# Data for crystals that contain scandium: locating a given maximum zone-centre phonon frequency without LO shift

The aim is to find which of 13 crystals that contain scandium has a maximum zone-centre phonon frequency without LO shift of 620 cm⁻¹, to within 20 cm⁻¹. The maximum zone-centre phonon frequency without LO shift is calculated with PBEsol in Quantum ESPRESSO, one candidate at a time.

Known values of mean atomic mass for the candidates are as follows.

| candidate | mean atomic mass (u) |
|---|---|
| Ca2ScTaO6 (P4/mmm) | 40.2 |
| ScAu2 (I4/mmm) | 146.3 |
| ScAlInN3 (P3m1) | 38.1 |
| ScAlO3 (R-3) | 24.0 |
| YSc2InN4 (Pmmm) | 43.7 |
| LaScGe (I4/mmm) | 85.5 |
| ScAl2InSe6 (R3) | 68.8 |
| ScNbO4 (P-4m2) | 33.6 |
| ScCo3B2 (P6/mmm) | 40.6 |
| ScAl2N3 (P3m1) | 23.5 |
| ScAlAu2 (Heusler) | 116.5 |
| ScPt2 (cubic Laves) | 145.0 |
| Sc2C (CdI2 type) | 34.0 |

For crystals that contain scandium, previous results indicate that the mean atomic mass and the maximum zone-centre phonon frequency without LO shift tend to move in opposite directions, a higher mean atomic mass mostly accompanying a lower maximum zone-centre phonon frequency without LO shift. The next candidate is chosen with this in mind.

Beginning with ScPt2, the result is 271 cm⁻¹. That falls short, so the next candidate is ScAl2InSe6, with a lower mean atomic mass of 68.8 u. The calculation gives 307 cm⁻¹. The result is below the target, which points to a crystal with a lower mean atomic mass. ScAl2N3, whose mean atomic mass is 23.5 u, gives 765 cm⁻¹. The last two results, taken on a straight line, point to a mean atomic mass of about 37.8 u. Of those still untried, ScAlInN3 (38.1 u) lies closest, and it gives 664 cm⁻¹. Joining the last two results by a straight line gives a mean atomic mass of about 44.5 u for the target. YSc2InN4, with 43.7 u, is the closest of those remaining and gives 606 cm⁻¹. This is the crystal sought, as its value is close enough to 620 cm⁻¹.